### Progress on adjusting strain along [0001] under uniaxial stress to bring the volume per atom of Al4C3 (R-3m) to a target value

The question for Al4C3 (R-3m) is at which strain along [0001] under uniaxial stress its volume per atom reaches 11.83 Å³, within 0.02 Å³. We answer it with PBE calculations in VASP. Only the settings -2, -1, 0, +1 and +2 % are available for runs.

The first run, at 0 %, gives 11.65 Å³. Our current value was too low. Physics helps here: stretching a crystal usually gives it more volume. That fixes the side of the next setting, +1 %, and the run there gave 11.74 Å³. From a linear estimate through the last two points, the target lies near +2.0 %. We ran the closest available setting, +2 %, and obtained 11.83 Å³. This result is inside the tolerance, so the search is complete.